## Choosing the strain along [100] under uniaxial stress to tune the transverse strain of ZnSb (Pbca)

We searched for the strain along [100] under uniaxial stress that brings the transverse strain of ZnSb (Pbca) to 0.487 % within 0.050 %, using r2SCAN+rVV10 in the unnamed plane-wave code. No setting other than -2, -1, +1 and +2 % can be run.

A first calculation at +1 % yields -0.249 %.

The current value is too low. A crystal that is stretched in one direction usually shrinks across it, so -2 % is the next choice, and it gives 0.514 %.

The result is within tolerance, which ends the search after two runs.